WMoN2 (P-6m2): mean nearest-neighbour distance against biaxial strain in the (0001) plane

We search for the biaxial strain in the (0001) plane that brings the mean nearest-neighbour distance of WMoN2 (P-6m2) to 2.1475 Å. The tolerance is 0.0010 Å. All runs use PBEsol in Quantum ESPRESSO 7.5. The settings available for runs are -2.4, -1.2, 0, +1.2 and +2.4 %, and no others.

A run at 0 % comes first. It gives 2.1579 Å. So far the result is too high. Since stretching a crystal usually moves its atoms apart, the next run uses -2.4 %. The result is 2.1474 Å. This is within the tolerance of the target, 2.1475 Å. The search ends here, after two runs.